### Searching crystals of space group I4/mmm for a target linear thermal expansion coefficient at 300 K

Among 11 crystals of space group I4/mmm, we seek one whose linear thermal expansion coefficient at 300 K is 5.81 ×10⁻⁶/K, within 0.50 ×10⁻⁶/K. Calculations with PET-OMAD-S in UPET 0.3.1 check the candidates one at a time. Earlier calculations supply one number per candidate: its bulk modulus. The table gives these numbers.

| candidate | bulk modulus (GPa) |
|---|---|
| LuNi2B2C | 192.24 |
| InPd3 | 160.78 |
| Hf2TiN3 | 262.74 |
| ScAg2 | 98.09 |
| KCu2Se2 | 38.20 |
| TiGa3 | 104.77 |
| TiW2 | 207.29 |
| LuAg2 | 89.29 |
| Ca2Sb | 35.79 |
| SrCo2Si2 | 87.95 |
| Sc2AlIn5 | 72.59 |

Earlier results give a useful hint, at least for crystals of space group I4/mmm. The bulk moduli and linear thermal expansion coefficients at 300 K mostly move in opposite directions. So a candidate with a higher bulk modulus likely has a smaller linear thermal expansion coefficient at 300 K. The search begins with Hf2TiN3. The calculation gives 5.03 ×10⁻⁶/K. That falls short. Next is LuNi2B2C, whose bulk modulus is lower at 192.24 GPa. The calculation yields 7.82 ×10⁻⁶/K. That is too high. So the next crystal should have a higher bulk modulus. We pick TiW2, with 207.29 GPa. It gives 5.75 ×10⁻⁶/K. So the search has found its crystal. It took three runs.